# Adjustment of share of Li replaced by K to meet a band gap specification for LiNbO3 (R3c)

Question: at which share of Li replaced by K does the band gap of LiNbO3 (R3c) reach 2.085 eV, within 0.060 eV? Calculations with PBEsol in VASP are used to answer it. Runs are available only at 0, 25, 50, 75 and 100 %.

Starting at 25 % yields 3.071 eV. Since the value is too high and the direction is not yet known, a second run was made at 0 %. It gives 3.483 eV.

From the last two points, a linear estimate places the target at about 85 %. The run at 75 %, the closest setting, returns 2.261 eV. Since the last step moved toward the target without reaching it, the next run is at 100 %. Result: 2.122 eV. Result within tolerance: 100 %, giving 2.122 eV. Runs made: four runs.

The table below gives every run from this memo, in order of execution.

```json
[
  {"share replaced (%)": 25, "band gap (eV)": 3.071},
  {"share replaced (%)": 0, "band gap (eV)": 3.483},
  {"share replaced (%)": 75, "band gap (eV)": 2.261},
  {"share replaced (%)": 100, "band gap (eV)": 2.122}
]
```